# Selection by effective electron mass among crystals of four elements

Which of 10 crystals of four elements has an effective electron mass of 0.136 mₑ, within 0.010 mₑ? To answer this, the effective electron mass is computed for each candidate in turn, with RPBE in GPAW. These calculations used structures relaxed in advance with PBEsol. Earlier calculations give the following values of minimum direct gap for the candidates.

```
candidate,minimum direct gap (eV)
Hf3Si2GeN8 (Pm),2.1
YAlInN3 (P2_1),2.3
LiInAsCl (R3m),1.1
AlGa2P2N (Imm2),0.5
AlGaIn2O6 (P-6m2),2.3
SiGePbN4 (I2_12_12_1),0.7
LiIn3As2Se2 (P-4m2),0.5
Sr2HfSnO6 (I4/m),4.4
AlGaIn2O6 (R3),2.5
Ga2InAsP2 (P3m1),0.9
```

Among crystals of four elements, earlier calculations indicate that those with a larger minimum direct gap generally also have a larger effective electron mass, and the selection was made on this basis.

YAlInN3 is calculated first and gives 0.386 mₑ.

This result is too high, so a crystal with a smaller minimum direct gap is taken next: AlGa2P2N, with 0.5 eV. It gives 0.132 mₑ.

As the result lies within the tolerance, the search ended with this crystal.